Out of 13 crystals that contain silver, the search looks for one with an elastic constant C44 of 87.0 GPa ± 2.0 GPa. Each candidate is calculated in turn with PBEsol in VASP.

Earlier calculations give the following values of formation energy for the candidates.

```json
[
  {"candidate": "InCu2Ag", "structure": "F-43m", "formation energy (eV/atom)": 0.0639},
  {"candidate": "Na3Ag3I2O2", "structure": "P-4m2", "formation energy (eV/atom)": -0.7724},
  {"candidate": "LiGa2Ag", "structure": "Heusler", "formation energy (eV/atom)": -0.1865},
  {"candidate": "CoCu2Ag", "structure": "P-6m2", "formation energy (eV/atom)": 0.2159},
  {"candidate": "Al2CuAg", "structure": "P-6m2", "formation energy (eV/atom)": -0.0822},
  {"candidate": "BeAg2PbS4", "structure": "I-42m", "formation energy (eV/atom)": -0.3069},
  {"candidate": "Mg3Ag2S4", "structure": "P-43m", "formation energy (eV/atom)": -0.8752},
  {"candidate": "Ag2ICl", "structure": "P3m1", "formation energy (eV/atom)": -0.3601},
  {"candidate": "Sc2CuAgS4", "structure": "I-42m", "formation energy (eV/atom)": -1.1382},
  {"candidate": "CuAgPdSn", "structure": "F-43m", "formation energy (eV/atom)": -0.1621},
  {"candidate": "Ag2Se", "structure": "antifluorite", "formation energy (eV/atom)": 0.0105},
  {"candidate": "Mg2GaAgSe4", "structure": "I-42m", "formation energy (eV/atom)": -0.8089},
  {"candidate": "Ta2Ag3", "structure": "I4/mmm", "formation energy (eV/atom)": 0.2751}
]
```

In earlier results for crystals that contain silver, the elastic constant C44 was mostly higher when the formation energy was higher. This tendency is used to select among the candidates. The search starts with Mg3Ag2S4, which gives 18.7 GPa. This result is too low. A crystal with a higher formation energy is therefore next. This is Ta2Ag3, with a formation energy of 0.2751 eV/atom. It gives 88.1 GPa. This value lies within the tolerance, which identifies the crystal sought. The search stops after two runs.